### Adjusting biaxial strain in the (0001) plane to reach a target mean nearest-neighbour distance for GeBi4Te7 (P-3m1)

rev-vdW-DF2 calculations in VASP 6.6.1 are used to find the biaxial strain in the (0001) plane at which GeBi4Te7 (P-3m1) has a mean nearest-neighbour distance of 3.051 Å, to within 0.003 Å. Calculations can be done at -3, -1.5, 0, +1.5 and +3 % only.

At 0 % the calculation gives 3.083 Å.

The value so far is too high. Since stretching a crystal usually moves its atoms apart, the next setting is -3 %, which gives 3.053 Å.

That lies close enough to the target of 3.051 Å, and the search stops here after two runs.